In this example we search 12 crystals of space group P3m1 for a bulk modulus of 87 GPa, allowing 7 GPa, and we calculate the bulk modulus of one candidate at a time with PBEsol in VASP 6.6.1. Before starting, we list the volume per atom of each candidate, which is known from earlier calculations.

```
candidate   volume per atom (Å³)
Ga5InAs6                   23.60
Cd2PI                      30.97
Zn4Te3Se                   26.56
ZrHfCO                     12.09
In3Sb2P                    31.43
AlSiCN                     10.43
MgBeCd2Te4                 30.94
Ga6Sb3AsP2                 24.65
Zn2Be2SeS3                 17.40
CdHgTeSe                   31.46
CsTiTlCl6                  27.78
MgZnS2                     20.87
```

Earlier results for crystals of space group P3m1 show that those with a larger volume per atom mostly have a lower bulk modulus, and this guides our choice among the candidates. Our first choice is MgBeCd2Te4, for which we obtain 42 GPa. Since the value is too low, the search turns to a smaller volume per atom, choosing Zn4Te3Se (26.56 Å³). It gives 53 GPa. The straight line through the two most recent results reaches the target at a volume per atom of about 13.02 Å³. Choosing the nearest remaining crystal, ZrHfCO with 12.09 Å³, we find 221 GPa. A linear estimate from the last two results places the target near a volume per atom of 23.63 Å³. Among those left, Ga5InAs6 comes closest with 23.60 Å³, and the calculation gives 65 GPa. A straight line through the last two results puts the target at a volume per atom of about 21.98 Å³. Of the crystals left, MgZnS2 comes nearest, with 20.87 Å³, and it gives 67 GPa. As the last result is too low, we pick Zn2Be2SeS3, whose volume per atom of 17.40 Å³ is smaller, and find 82 GPa. With this result inside the tolerance, we have found the crystal we were looking for.